Here we search 12 crystals that contain bromine for a static permittivity of 8.1, to within 0.3. Each candidate is calculated in turn with PBE+D3(BJ), using the unnamed plane-wave code. Here is the band gap for each candidate, taken from earlier calculations.

| candidate | structure | band gap (eV) |
|---|---|---|
| Sc2I3Br3 | R3 | 2.1 |
| Sc2H3Br3 | R32 | 1.9 |
| AlBr3 | C2/m | 3.6 |
| BiBr3 | P2_1/c | 2.7 |
| SbBr3 | C2/m | 2.2 |
| BeBr2 | Ibam | 5.3 |
| Cd3Br5Cl | Cm | 2.8 |
| Be2I3Br | Cm | 4.1 |
| Au2BrCl | I4_1md | 1.6 |
| CaCdBr4 | P2/m | 3.0 |
| Be2IBr3 | Cm | 4.9 |
| Sc2Br3F3 | R3 | 3.0 |

For crystals that contain bromine, earlier data suggest the band gap and the static permittivity mostly move in opposite directions: a larger band gap usually means a lower static permittivity. This steers the search.

First up is CaCdBr4, which gives 7.0. The result is below the target. Moving to a smaller band gap, we try BiBr3 (2.7 eV), which gives 11.5. The result is above the target. Moving to a larger band gap, we try Cd3Br5Cl (2.8 eV), which gives 8.0. That is a match, which ends the search after three runs.